### Matching a target Debye temperature within a set of crystals that contain barium

Calculations with PET-MAD-S 1.6 in UPET 0.3.1, performed for one candidate at a time, were used to find which of 9 crystals that contain barium has a Debye temperature of 263.79 K, within 10.00 K.

Below, the candidates are listed together with their volume per atom, taken from earlier calculations.

| candidate | structure | volume per atom (Å³) |
|---|---|---|
| BaPtSn | P2_13 | 30.517 |
| BaGe6N8 | Imm2 | 13.823 |
| Ba3SrSi8 | R32 | 24.814 |
| BaSrGa8 | C2/m | 21.556 |
| BaClF | P4/nmm | 23.453 |
| BaLiH3 | cubic perovskite | 12.689 |
| BaZnPdSb2 | P4/nmm | 25.256 |
| Ba2SnAs2 | Cmc2_1 | 33.302 |
| BaW2PbO8 | I-4 | 15.882 |

In earlier results for crystals that contain barium, those with a larger volume per atom were mostly found to have a lower Debye temperature, and the candidates were selected accordingly.

For BaLiH3, the first candidate, the calculated Debye temperature is 459.98 K. Being too high, the value calls for a larger volume per atom. For BaClF, with 23.453 Å³, the result is 243.29 K. Following the linear estimate of about 22.435 Å³ for the volume per atom, the next candidate was BaSrGa8 (21.556 Å³), which yields 263.15 K. Since its value matches the target of 263.79 K within the tolerance, this crystal is the one that was looked for.